Which biaxial strain in the (001) plane gives Al2GaInAs3P (Pm) the right volume per atom

So, for Al2GaInAs3P (Pm): which biaxial strain in the (001) plane brings its volume per atom to 24.83 Å³, to within 0.03 Å³? We'll work it out with PBE, using CP2K. The runs are limited to 0, +0.5, +1 and +1.5 %, with nothing in between.

We start at 0 % and get 24.30 Å³. We know that stretching a crystal usually gives it more volume. With the current value too low, the sensible next step is +0.5 %, and that gives 24.48 Å³.

A straight line through the last two runs hits the target at about +1.47 %. The nearest setting we can use is +1.5 %, which gives 24.84 Å³. That's within the tolerance of the target, so we can stop here.